We want the mean nearest-neighbour distance of Si3Ge4 (R3m) at 2.3973 Å, within 0.0020 Å. Calculations with PBE in CP2K tell us which biaxial strain in the (0001) plane achieves this. We treat the settings as a discrete list: -3.6, -2.4, -1.2 and 0 %. A run at any value outside this list is not possible.

We start with 0 % and obtain 2.4249 Å. The last value is too high, and stretching a crystal usually moves its atoms apart. So we step to -1.2 %, where the calculation returns 2.4118 Å. If we draw a straight line through the last two results, it hits the target near -2.5 %. At -2.4 %, the nearest setting, we obtain 2.3971 Å. That value lies close enough to the target, 2.3973 Å, and we stop after three runs.

For reference, the table sets out all the runs so far, from first to last.

```
strain (%)	mean nearest-neighbour distance (Å)
0	2.4249
-1.2	2.4118
-2.4	2.3971
```